Question: at which isotropic strain does the minimum direct gap of BeSe (zinc blende) reach 3.20 eV, within 0.09 eV? Calculations with PBE in the unnamed code are used to answer it. Runs are possible only at the following settings: -4.88, -1.56, 0 and +4.89 %.

The search starts at 0 %, which gives 4.22 eV.

Since the value is too high and its dependence on the setting is not yet known, a second run is made at -4.88 %. It gives 4.96 eV.

The last two runs define a straight line that meets the target at about +6.7 %. At +4.89 %, the nearest setting available, the result is 3.25 eV.

This is within the tolerance of the target, and the search stops after three runs.